### Finding the strain along [001] under uniaxial stress at which TiTaC2 (P2/m) reaches a target uniaxial stress

The question addressed here is which strain along [001] under uniaxial stress brings the uniaxial stress of TiTaC2 (P2/m) to 2.025 GPa, to within 0.500 GPa, and it is answered by a series of PET-OMAD-S calculations with UPET 0.3.1. Within the present set of calculations, the setting can take only the values -1.5, -0.75, +0.75 and +1.5 %, and values in between are not accessible.

Starting at -0.75 %, we obtain -2.657 GPa.

As the current result is too low and more stretching needs more tensile stress, the search continues on the side this indicates, with +1.5 %. That run gives 4.793 GPa.

From a straight line through the last two points, the target should lie at about +0.66 %. The closest setting that can be used is +0.75 %, which yields 2.276 GPa.

This lies within the tolerance around the target of 2.025 GPa, so the search ends here after three runs.

Below, the runs are listed one by one in the order in which they were made.

| strain (%) | uniaxial stress (GPa) |
|---|---|
| -0.75 | -2.657 |
| 1.5 | 4.793 |
| 0.75 | 2.276 |